SnSe (single layer): finding the biaxial strain in its plane that gives the wanted band gap

Runs with WC in Quantum ESPRESSO are used to pin down the biaxial strain in its plane at which the band gap of SnSe (single layer) equals 0.767 eV, to within 0.006 eV. The crystal structures had been relaxed beforehand with PBE. For reference, the available settings are -0.75, 0, +0.75 and +1.5 %, and no others.

Starting at -0.75 %, the result is 0.683 eV.

Value too low on the first run, at the limit of the range. With only one side left to try, +0.75 % is the obvious next step. It returns 0.769 eV.

That is within the tolerance of the target, so the search stops here after two runs.

Between the runs, an interpolation puts the exact value of 0.767 eV at about +0.715 %.